Searching crystals of space group Fm-3m that contain oxygen for a wanted lattice parameter a

We look for a lattice parameter a of 8.0085 Å, within 0.0200 Å, among 9 crystals of space group Fm-3m that contain oxygen. The lattice parameter a is calculated with PBEsol in CP2K, one candidate at a time. The mean atomic mass is already known for every candidate. Here it is:

```
candidate,mean atomic mass (u)
BaSrHf2O6,67.8
Sr2HfGeO6,52.2
Ba2ZrTiO6,51.0
Sr2ZrTiO6,41.0
BaSrTi2O6,41.7
BaSn2PbO6,67.8
Ca2ZrTiO6,31.5
Ba2ZrSnO6,58.1
Ba2VInO6,53.6
```

Earlier results for crystals of space group Fm-3m that contain oxygen link the two properties: a higher mean atomic mass mostly comes with a larger lattice parameter a. This holds for crystals of space group Fm-3m that contain oxygen, and we use it to guide the choice.

The first candidate is Sr2HfGeO6. Its lattice parameter a comes out as 7.9157 Å. Too low. The next candidate should have a higher mean atomic mass. We choose Ba2ZrSnO6, whose mean atomic mass is 58.1 u, and get 8.3610 Å. A straight line through the last two results puts the target at a mean atomic mass of about 53.4 u. Of the crystals left, Ba2VInO6 comes nearest, at 53.6 u. It gives 8.1462 Å. So far the results point to a window. The wanted crystal should have its mean atomic mass between 52.2 u and 53.6 u. That follows from the data and from the rule we searched by. But no untried candidate sits in that window, so the search closes empty. Closest so far: Sr2HfGeO6, with 7.9157 Å.